Screening crystals of space group P2_1/m for a target mean nearest-neighbour distance

The question is which of 14 crystals of space group P2_1/m reaches a mean nearest-neighbour distance of 1.87 Å within 0.05 Å. Calculations with MACE-MPA-0+D3(BJ) in MACE address one candidate at a time. Candidates and their known mean atomic mass:

```
candidate  mean atomic mass (u)
TaNbO5                    50.55
Nb2O5                     37.97
SrSO3                     33.54
BaSO3                     43.48
HfSnO4                    60.20
AgSO3                     37.59
Hf2TeSe3                 120.25
Si2GeN4                   26.40
H6C6Br3N                  20.74
ZrTiSe4                   75.83
CsPH2O4                   28.74
BiSbTe3                  142.71
AuSO3                     55.41
BaCSIN                    64.46
```

For crystals of space group P2_1/m, earlier results indicate that mean atomic masses and mean nearest-neighbour distances mostly rise together. Candidates are chosen accordingly.

1. The first candidate is ZrTiSe4, with a mean nearest-neighbour distance of 2.62 Å.
2. Too high. Next is H6C6Br3N, with the lower mean atomic mass of 20.74 u, giving 1.30 Å.
3. Linear estimate: target at mean atomic mass ≈ 44.53 u. The closest remaining candidate, BaSO3 at 43.48 u, gives 1.80 Å.
4. The last two results, joined by a straight line, place the target near a mean atomic mass of 46.66 u. TaNbO5, with 50.55 u, is closest of those left. Result: 1.90 Å.

This crystal is the one sought. Search complete.